Find the biaxial strain in the (100) plane for which the volume per atom of MnN (I4/mmm) equals 8.569 Å³, within 0.030 Å³. The calculations use PET-OMat-S and run in UPET. Only the following settings can be computed: -2, -1, 0, +1 and +2 %.

We start at 0 %. The result is 8.385 Å³.

We have a value that is too low. It is known that stretching a crystal usually gives it more volume. This points to +1 % as the next setting. That run gives 8.557 Å³.

This is within the tolerance, so the search ends.